# Search of crystals that contain phosphorus for a given minimum optical phonon frequency

Target: minimum optical phonon frequency of 85 cm⁻¹, tolerance 5 cm⁻¹, among 11 crystals that contain phosphorus. Minimum optical phonon frequency is computed per candidate, using PBE in Quantum ESPRESSO 7.5. Bulk modulus of the candidates, from earlier calculations:

```
candidate         bulk modulus (GPa)
Ca3PI3 (Pm-3m)                    31
Al3As2P (Imm2)                    72
AlGa2As2P (Imm2)                  69
Al5As3P2 (R3m)                    73
Al4P3N (Amm2)                     93
Al3BP4 (P-43m)                    95
Ga2PN (P-4m2)                    110
Al4AsP3 (Amm2)                    78
Al4AsP3 (Cm)                      78
B2PN (P3m1)                      214
In3SbP2 (P3m1)                    49
```

Earlier results on crystals that contain phosphorus show a trend: where bulk modulus is higher, minimum optical phonon frequency is mostly higher. Candidates are chosen with this in mind.

Starting point In3SbP2, result 33 cm⁻¹.

The result is below target, so Al4AsP3 (Amm2), with a higher bulk modulus of 78 GPa, is next. It gives 87 cm⁻¹.

Match found after two runs: this is the crystal that was sought.